Elastic constant C33 across crystals of space group I-4

Using MACE-MPA-0 in MACE, candidates from 10 crystals of space group I-4 are calculated one after the other until one has an elastic constant C33 within 5.0 GPa of 80.0 GPa. From earlier runs, the mean nearest-neighbour distance of each candidate is as follows.

```
candidate    mean nearest-neighbour distance (Å)
In2CdS4                                    2.513
CaCu2SnSe4                                 2.519
YAlIn2N4                                   2.035
CaCu2PbSe4                                 2.532
AlNO4                                      1.447
LaScTaNbO8                                 1.973
Be2GeSnBi4                                 2.603
In2CdTe4                                   2.848
ZrHfSiGeSe8                                2.467
In2CdSe4                                   2.651
```

Among crystals of space group I-4, a larger mean nearest-neighbour distance has mostly gone with a lower elastic constant C33 in earlier results, so the choice is made with that in mind.

The search starts with In2CdTe4, whose elastic constant C33 comes out at 36.9 GPa. Below target, so the next pick is ZrHfSiGeSe8, whose mean nearest-neighbour distance, 2.467 Å, is smaller. Result: 83.2 GPa. This is the crystal we were looking for, so the search stops here.